The question is which of 13 crystals that contain bismuth has a mean nearest-neighbour distance of 2.31 Å, within 0.03 Å. The mean nearest-neighbour distance is calculated with optB88-vdW in SIESTA 5.4.2, one candidate at a time. Already known for all of them, the mean atomic mass is shown in the following table.

```
candidate,structure,mean atomic mass (u)
NbRuBi,half-Heusler,134
K4Bi2O5,Amm2,59
Ge2BiSb3Te8,C222,124
TaBi2SbF2,P-6m2,126
Ga2BiI,P-6m2,119
Ge2BiSb3S8,C222,70
NiBi,NiAs type,134
NaBiS2,R-3m,74
Bi2SeO2,R-3m,106
GeBiSbS4,Cm,76
CaZnBiF,P4/nmm,83
KZr2BiO6,P4/mmm,53
AuBiH4,Cmmm,68
```

Earlier results for crystals that contain bismuth show that those with a higher mean atomic mass mostly have a larger mean nearest-neighbour distance, and this guides the choice of candidates.

Starting with NiBi, the calculation gives 2.69 Å. The value is too high, which points to a lower mean atomic mass. The next choice, Bi2SeO2 at 106 u, yields 2.50 Å. The last two results, taken on a straight line, point to a mean atomic mass of about 78 u, so GeBiSbS4 is chosen, whose mean atomic mass of 76 u is closest among those left. It gives 2.69 Å. With GeBiSbS4 the value went the wrong way, despite what the mean atomic mass suggested, so more than the mean atomic mass is at work here. Further candidates follow. Since the result lies above the target, the next candidate should have a lower mean atomic mass. The crystal KZr2BiO6, with 53 u, gives 2.23 Å. By a linear estimate from the last two results, the target corresponds to a mean atomic mass near 57 u. The closest remaining candidate is K4Bi2O5 (59 u), which yields 2.33 Å. With this the result falls inside the tolerance, which identifies the crystal that was looked for.